This memo sets out a search for the biaxial strain in the (001) plane giving TiTaSiGe (Pmmm) a strain normal to the plane of 1.1 % within 0.2 %, using r2SCAN calculations in VASP. For this study, calculations are possible at -2, -1, +1 and +2 % and at no other setting.

At -2 % the result is 2.0 %. With the current result too high, the search moves to +1 %, because a crystal that is stretched in a plane usually gets thinner across it. The new value is -0.9 %.

Drawing a straight line through the two most recent results puts the target near -1.1 %. At -1 %, the closest available setting, the result is 1.0 %. That lies within tolerance, and no further runs are needed.

The runs described above are listed below in the order in which they were carried out.

\begin{tabular}{lr}
\hline
strain (\%) & normal strain (\%) \\
\hline
-2 & 2.0 \\
1 & -0.9 \\
-1 & 1.0 \\
\hline
\end{tabular}